# Screening crystals that contain iron for a target net spin moment per atom

Which of 12 crystals that contain iron has a net spin moment per atom of 0.795 μB, within 0.040 μB? To find out, the net spin moment per atom is calculated with HSE06 in the unnamed code, one candidate at a time.

Previous calculations supply the starting point here, namely the mean nearest-neighbour distance of each candidate:

```json
[
  {"candidate": "FeCo2Ge", "structure": "Heusler", "mean nearest-neighbour distance (Å)": 2.48},
  {"candidate": "Fe2PtPb", "structure": "F-43m", "mean nearest-neighbour distance (Å)": 2.76},
  {"candidate": "GaFeCo2", "structure": "Heusler", "mean nearest-neighbour distance (Å)": 2.50},
  {"candidate": "SrYFe2O5", "structure": "P4/mmm", "mean nearest-neighbour distance (Å)": 2.10},
  {"candidate": "Ba2Fe2H2Se2O", "structure": "I4/mmm", "mean nearest-neighbour distance (Å)": 2.48},
  {"candidate": "Ba2SrFe3O9", "structure": "P-3m1", "mean nearest-neighbour distance (Å)": 2.11},
  {"candidate": "BaYFe2O5", "structure": "P4/mmm", "mean nearest-neighbour distance (Å)": 2.13},
  {"candidate": "FeAg2GeSe4", "structure": "Pmn2_1", "mean nearest-neighbour distance (Å)": 2.45},
  {"candidate": "Ba2TaFeO6", "structure": "Fm-3m", "mean nearest-neighbour distance (Å)": 2.17},
  {"candidate": "La2InFeO6", "structure": "R-3", "mean nearest-neighbour distance (Å)": 2.10},
  {"candidate": "BiFeO3", "structure": "R3c", "mean nearest-neighbour distance (Å)": 2.00},
  {"candidate": "AlFeCo2", "structure": "Heusler", "mean nearest-neighbour distance (Å)": 2.46}
]
```

Past results for crystals that contain iron suggest that a larger mean nearest-neighbour distance mostly comes with a larger net spin moment per atom. The search leans on that tendency when picking candidates.

1. For BaYFe2O5, the first crystal tried, the result is 1.000 μB.
2. Being too high, the result points towards a smaller mean nearest-neighbour distance, so BiFeO3 is tried next. Its mean nearest-neighbour distance is 2.00 Å, and it yields 0.000 μB.
3. The result falls short, which calls for a crystal with a larger mean nearest-neighbour distance. The choice falls on Ba2SrFe3O9, at 2.11 Å, and the calculation gives 0.800 μB.

That falls inside the tolerance, so this is the crystal the search set out to find.